# Search for a given formation energy among crystals of space group I-42m

Among 9 crystals of space group I-42m, the one sought has a formation energy of −2.993 eV/atom, allowing 0.100 eV/atom. Its formation energy is obtained candidate by candidate with MACE-MPA-0 in MACE. Earlier calculations give the mean nearest-neighbour distance of each candidate, as listed below.

```
candidate   mean nearest-neighbour distance (Å)
Ca2AlAgTe4                               2.8017
ZrHfNb2O8                                2.0600
ZrTi3O8                                  1.9033
Cu3PTe4                                  2.5677
In4Sn3Pb                                 3.0753
W3P                                      2.4719
Cu3BiS4                                  2.3368
NaHf2BiO6                                2.1753
Mg2AlAgS4                                2.3603
```

In earlier results for crystals of space group I-42m, crystals whose mean nearest-neighbour distance is larger mostly had a higher formation energy. The search follows this rule within the family.

In4Sn3Pb comes first. Its formation energy is 0.055 eV/atom. Since the result exceeds the target, Cu3BiS4 follows, its mean nearest-neighbour distance being smaller at 2.3368 Å. The result is −0.221 eV/atom. With the result too high, ZrTi3O8 is chosen for its smaller mean nearest-neighbour distance of 1.9033 Å. It returns −3.170 eV/atom. The last two points, taken on a straight line, suggest a mean nearest-neighbour distance of about 1.9293 Å. The best remaining match is ZrHfNb2O8, with 2.0600 Å, and its result is −3.005 eV/atom. The search ends here, since this crystal meets the target of −2.993 eV/atom.